For InP (zinc blende), the question is which shear strain between [001] and [110] gives a mean nearest-neighbour distance of 2.5807 Å, within 0.0010 Å. Calculations with MACE-MPA-0, run in MACE 0.3.16, are used to answer it. Keep in mind that runs exist only for 0, +1.8, +3.6 and +5.4 %, so the answer must be one of these settings.

The first run, at 0 %, gives 2.5891 Å.

The search began at one boundary of the settings, where the value proved too high. Moving to the only side left, it tries +1.8 % and finds 2.5809 Å. Since this lies within the tolerance, the search is finished.